Adjusting the biaxial strain in the (001) plane to reach a wanted volume per atom in FeNi3Pt2 (P4/mmm)

The volume per atom of FeNi3Pt2 (P4/mmm) depends on the biaxial strain in the (001) plane. We look for the biaxial strain in the (001) plane at which it equals 12.20 Å³, within 0.02 Å³. All runs use PBEsol in VASP. The calculations are limited to the settings -2, -1, 0, +1 and +2 %.

A first calculation at +1 % yields 12.32 Å³. We have a value that is too high. It is known that stretching a crystal usually gives it more volume. That points the search toward 0 %. With 0 % we obtain 12.25 Å³. The linear estimate is -0.7 %. Of the available settings, -1 % is nearest. It yields 12.16 Å³. The results for -1 % and 0 % lie on either side of 12.20 Å³. These two settings are neighbours. Neither is within the tolerance. We therefore keep -1 %, whose result is 12.16 Å³. The target would be reached at about -0.6 % on a straight line between them.